Screening of crystals that contain aluminium by elastic constant C11

A crystal with an elastic constant C11 of 252.41 GPa (tolerance 7.00 GPa) is sought among 11 crystals that contain aluminium. Each candidate is calculated in turn, using SevenNet-0 in SevenNet. From earlier calculations, the formation energy is available for every candidate. These values are tabulated below.

| candidate | formation energy (eV/atom) |
|---|---|
| AlInO3 (R-3) | -2.27 |
| LaLuAl2O6 (P-3m1) | -3.21 |
| Al2RhRu (P4/mmm) | -0.93 |
| Al4Ni3Cu (P4/mmm) | -0.57 |
| AlGa2InSb4 (R3m) | -0.14 |
| YAlInN3 (P3m1) | -0.75 |
| AlCoNi (half-Heusler) | -0.01 |
| Hf5Al2C3 (R-3m) | -0.79 |
| AlInS3 (R3c) | -0.74 |
| AlPtMo6 (Pm-3) | -0.26 |
| Zr4AlPb (P-6m2) | -0.25 |

Previous results show that, for crystals that contain aluminium, the formation energies and elastic constants C11 mostly move in opposite directions: a higher formation energy goes with a lower elastic constant C11. The choice was made accordingly.

Starting with AlGa2InSb4, an elastic constant C11 of 60.10 GPa is obtained. To raise the value, AlInO3 is calculated (formation energy -2.27 eV/atom, lower): 306.51 GPa. The value exceeds the target. A higher formation energy is chosen, that of Al2RhRu (-0.93 eV/atom), giving 253.89 GPa. The crystal sought is therefore this one. No further candidates were examined.